Si9Ge (Cm): pressure required for a specified band gap

The task is to find the pressure at which the band gap of Si9Ge (Cm) reaches 0.396 eV, within 0.006 eV. Each run is a PBEsol calculation in VASP. Only the settings 0, 1.5, 3 and 6 GPa are supported for runs.

At 0 GPa, the first run yields 0.449 eV. With the first run at an end of the range and its value too high, only one direction is left to explore. The workflow continues with 3 GPa: 0.396 eV. The result matches the target 0.396 eV within the tolerance, so no further runs are needed.